Finding the pressure that gives ZnSiN2 (P3m1) a target minimum direct gap

For ZnSiN2 (P3m1), I need the pressure that brings the minimum direct gap to 0.831 eV, within 0.006 eV. The runs use PBEsol in VASP. I can only run the calculation at 0, 1.5, 3 and 4.5 GPa.

The first run, at 0 GPa, gives 0.718 eV. Since the first run sat at an extreme setting and gave too low a value, only one direction is left to search. The next run used 1.5 GPa. It gave 0.757 eV. From a straight line through the last two runs: about 4.3 GPa. Next run at 4.5 GPa, the closest I can use. Result: 0.834 eV. That meets the target of 0.831 eV, and I end the search.